Searching crystals that contain indium for a given band gap

Consider 8 crystals that contain indium. Using RPBE in SIESTA, we calculate the band gap candidate by candidate until one reaches 1.248 eV within 0.100 eV. Before these calculations, the structures were relaxed with LDA, a different method.

For each candidate we already know the mean atomic mass, as shown in the following table.

```
candidate,structure,mean atomic mass (u)
ScInO3,R-3,42
ScGaIn2O6,R3,44
AlIn3O6,R3,47
ScAlGaInO6,R3,35
CsIn4Se3,P4/mmm,104
GaInSbAs,R3m,95
Sc3AlInN5,I4mm,35
Al2Ga2InAs5,Imm2,68
```

Earlier results for crystals that contain indium show that mean atomic mass and band gap mostly move in opposite directions, so that a higher mean atomic mass tends to go with a smaller value of band gap. We use this to guide the choice among the candidates.

1. We start with ScAlGaInO6, for which the calculation gives 3.575 eV.
2. This is too high, so we turn to a crystal with a higher mean atomic mass: Al2Ga2InAs5, whose mean atomic mass is 68 u. It gives 1.181 eV.

With this result the search ends, since the crystal matches the target of 1.248 eV.